Target: a density of 11.92 g/cm³, within 0.20 g/cm³. The candidates are 12 crystals that contain vanadium. We run r2SCAN calculations in GPAW, one crystal after another.

The table below gives the known mean atomic mass of each candidate.

| candidate | mean atomic mass (u) |
|---|---|
| Ti3V2Si3 (P6_3/mcm) | 41.2 |
| VWB2 (Amm2) | 64.1 |
| HfV4C3 (P6_3/mmc) | 52.3 |
| HfTiV4H8 (I-4) | 31.3 |
| Na3VSe4 (I-43m) | 54.5 |
| VMoP2 (P3m1) | 52.2 |
| ZrVN2 (P4/mmm) | 42.5 |
| V3Ga (Pm-3n) | 55.6 |
| Sr2VInO6 (Fm-3m) | 43.7 |
| TiV3Cr8 (P-4m2) | 51.4 |
| HfV2 (cubic Laves) | 93.5 |
| TaV (Cmmm) | 115.9 |

Earlier results for crystals that contain vanadium show a trend. Those with a higher mean atomic mass mostly have a higher density. We use this to guide the choice.

The first candidate is Ti3V2Si3. Its density comes out as 4.78 g/cm³. Since the value is too low, we look for a higher mean atomic mass. TaV has 115.9 u. It gives 12.04 g/cm³. This crystal matches the target within the tolerance. The search is done.